At which pressure does the volume per atom of Ti2AlC (P6_3/mmc) reach 13.1 Å³, give or take 0.1 Å³? Calculations with PBE in GPAW 26.7.0 can answer that. Runs are possible at 0, 5, 10 and 15 GPa, and at no other settings.

The search opens at 0 GPa, with a result of 14.0 Å³.

The value so far is too high. Since pressure lowers the volume per atom, the next setting to try is 5 GPa, which gives 13.5 Å³.

Drawing a straight line through the last two results puts the target near 9.0 GPa. We take 10 GPa, the closest setting on offer, and get 13.1 Å³.

That is within the tolerance, so the search ends here after three runs.

The following table gathers the runs from start to finish, in the order they were made.

| pressure (GPa) | volume per atom (Å³) |
|---|---|
| 0 | 14.0 |
| 5 | 13.5 |
| 10 | 13.1 |